A search was made among 17 crystals of space group I-4m2 for a density of 7.2 g/cm³, within 0.2 g/cm³, with each candidate calculated in turn using PET-OMAD-S in UPET.

The candidates are listed below together with their mean atomic mass, which was known in advance.

```
candidate	mean atomic mass (u)
ZnHg2Te3	142
Ca4SbBr2N	57
Si12SnC3	31
Lu2H2C	73
Mg4CdSe5	60
In2BP3	56
In3As2P	88
BaMgIn3	101
In5As2P3	82
YSc2Ga2N5	39
ScAl2Ga4InN8	38
Al2GaP3	36
Ta2Si3C5	51
Ga3SbP2	65
In5Sb2P3	91
TiNiRuSi2	53
In3P2N	70
```

For crystals of space group I-4m2, previous results indicated that the mean atomic mass and the density mostly rose together, those with a higher mean atomic mass having a higher density. This informed the selection. The first candidate was In3As2P, whose density came out as 5.3 g/cm³. To raise the result, a candidate with a higher mean atomic mass was selected, namely ZnHg2Te3 (142 u). It gave 7.3 g/cm³. At 7.3 g/cm³, the result for ZnHg2Te3 met the target of 7.2 g/cm³. In total, two runs had been made.